We search for the biaxial strain in the (001) plane that brings the mean nearest-neighbour distance of CrPS4 (C2/m) to 2.1112 Å within 0.0006 Å, using rev-vdW-DF2 in VASP. The available runs cover -2.25, -1.5, -0.75 and 0 % and no settings in between.

At 0 %, the first run yields 2.1158 Å. The current result is too high, and stretching a crystal usually moves its atoms apart. The search therefore tries -0.75 % next and obtains 2.1130 Å.

The straight line through the two latest runs hits the target at about -1.23 %. We take -1.5 %, the nearest setting, and obtain 2.1102 Å. The search ends without a match. Settings -1.5 % and -0.75 % are neighbours and bracket the target of 2.1112 Å, yet both results fall outside the tolerance. Setting -1.5 % comes closest with 2.1102 Å. Linear interpolation between the two places the target at about -1.23 %.